The aim is to find the strain along [100] under uniaxial stress at which LaLu2YO6 (Pm) has a density of 8.35 g/cm³, to within 0.01 g/cm³. Calculations use revTPSS in VASP 6.6.1. Runs are possible only at -2, -1, 0, +1 and +2 %.

The first run, at 0 %, gives 8.43 g/cm³. The value so far is too high. Since stretching a crystal usually lowers its density, the next setting is +1 %. It gives 8.39 g/cm³. A straight line through the last two runs reaches the target at about +2.0 %. The nearest available setting is +2 %. It gives 8.35 g/cm³. That is close enough to 8.35 g/cm³. No further runs are needed.